### Memo: biaxial strain in the (010) plane needed to reach a target volume per atom for Fe2CoNi3B6 (Amm2)

Question: at which biaxial strain in the (010) plane does the volume per atom of Fe2CoNi3B6 (Amm2) reach 8.02 Å³, within 0.01 Å³? Calculations with SevenNet-l3i5 in SevenNet are used to answer it. Runs are available only at -2.25, -1.5, -0.75 and 0 %.

First, at 0 %: 8.09 Å³. At this stage the value is too high. Given that stretching a crystal usually gives it more volume, -0.75 % is the setting to try. It returns 8.05 Å³. Drawing a straight line through the last two results puts the target near -1.31 %. At -1.5 %, the nearest setting available, the result is 8.00 Å³. Between -1.5 % and -0.75 %, which are adjacent settings, the results straddle the target of 8.02 Å³. Neither falls within tolerance, so the search stops with no setting found. -1.5 % comes closest with 8.00 Å³, and a straight line between the two results gives roughly -1.20 %.